### Tuning the density of AlSb (zinc blende) through the strain along [110] under uniaxial stress

The question is at which strain along [110] under uniaxial stress the density of AlSb (zinc blende) reaches 4.21 g/cm³, within 0.01 g/cm³. It is answered by PBE+D3 calculations in VASP. Only the settings -3, -1.5, 0, +1.5 and +3 % can be used for the runs.

A first run at 0 % gives 4.15 g/cm³. Because stretching a crystal usually lowers its density, a value that is too low indicates on which side the next setting should lie. The setting -1.5 % was taken and yielded 4.19 g/cm³. The direction was right, but the step was too short. A run further on, at -3 %, gives 4.22 g/cm³. The result lies close enough to the target, and no further runs are needed. In total, three runs were made. About -2.50 % is obtained by interpolation as the setting for exactly 4.21 g/cm³.